**Ca2TeSe (R-3m): adjusting the biaxial strain in the (10-10) plane to reach a given volume per atom**

Our question concerns Ca2TeSe (R-3m): what biaxial strain in the (10-10) plane brings its volume per atom to 28.96 Å³, give or take 0.06 Å³? To find out, we run PBE calculations in CP2K. For this task, the runs have been set up at -3, -2, -1 and 0 % and at no other settings.

At 0 %, where we start, the calculation gives 29.74 Å³.

Since the value is too high and stretching a crystal usually gives it more volume, there is no need to test settings on the other side. The next run, at −2 %, produces 28.94 Å³.

This lies within the tolerance of the target, so the search ends here.

Interpolated between the runs, the setting for exactly 28.96 Å³ comes out at around −1.95 %.